Calculations with PBEsol in VASP are used to locate the shear strain between [100] and [001] at which the mean nearest-neighbour distance of Zr4HfCN4 (Imm2) reaches 2.259 Å to within 0.001 Å. Runs are limited to 0, +0.75, +1.5 and +2.25 %, and no intermediate settings are available.

A first calculation is made at 0 % and gives 2.266 Å. At the extreme setting used first, the value was too high. Settings on one side are therefore the only ones left, and +1.5 % was tried next. It gave 2.251 Å. A linear estimate from the last two results places the target near +0.70 %. We therefore run at +0.75 %, the closest available setting, and obtain 2.259 Å. The result is within the tolerance of the target value, so no further runs are needed.